PBEsol calculations in CP2K 2026.2 are used to find the pressure at which BaIBr (half-Heusler) has a volume per atom of 37.803 Å³, to within 0.400 Å³. Calculations can be done at 0, 2, 4 and 8 GPa only.

First run at 0 GPa: 42.929 Å³. So far the result is too high. Because pressure lowers the volume per atom, the search moves to 4 GPa. The result there is 37.873 Å³. The search ends at 4 GPa. Value 37.873 Å³, target 37.803 Å³, two runs in total.